Tuning the uniaxial stress of MgSnTeSe (P4/mmm) by strain along [110] under uniaxial stress

Problem: for MgSnTeSe (P4/mmm), which strain along [110] under uniaxial stress brings the uniaxial stress to -1.847 GPa within 0.200 GPa? Each trial is an LDA calculation in CP2K. We may compute the crystal at -1.5, -0.75, +0.75 and +1.5 % and at no other setting.

Run 1, at +0.75 %, gives 0.744 GPa.

With the value too high and given that more stretching needs more tensile stress, the search moves to -1.5 %. Result: -1.791 GPa.

This is within the tolerance, and the search stops here, after two runs.